A worked search: maximum zone-centre phonon frequency without LO shift across crystals that contain bismuth

Which of 15 crystals that contain bismuth has a maximum zone-centre phonon frequency without LO shift of 226 cm⁻¹, to within 20 cm⁻¹? We calculate the maximum zone-centre phonon frequency without LO shift for one candidate at a time, using LDA in VASP. Before we start, here is the mean atomic mass of each candidate, which is known in advance.

```
candidate                  mean atomic mass (u)
LiPbBi (half-Heusler)                       141
AlInBiP (Pm)                                 95
GeBi2Te4 (R-3m)                             143
BaSn2Bi2 (P-3m1)                            159
BiPS4 (I-4)                                  61
Cs2TlBiF6 (Fm-3m)                            79
GaInBiAs (P3m1)                             117
Al2BiAs (R3m)                                84
LiHf2BiO6 (Fm-3m)                            67
BaPb2Bi2 (P-3m1)                            194
TiBiO3 (cubic perovskite)                    61
NaLi2Bi (Heusler)                            61
GeBiSbTe4 (I-4m2)                           131
Ba2AgAuBi2 (P-6m2)                          166
GeBiSbS4 (I-4m2)                             76
```

Earlier results for crystals that contain bismuth show that those with a higher mean atomic mass mostly have a lower maximum zone-centre phonon frequency without LO shift. We use this to guide our choice.

Our first calculation is for Cs2TlBiF6, and it gives 471 cm⁻¹. That is too high, so we pick a crystal with a higher mean atomic mass: GeBiSbTe4, whose mean atomic mass is 131 u. It gives 115 cm⁻¹. Fitting a straight line to the last two results, we expect the target near a mean atomic mass of 115 u. We try GaInBiAs, the nearest remaining candidate at 117 u, and get 240 cm⁻¹. That is close enough to the target of 226 cm⁻¹, so the search ends with this crystal.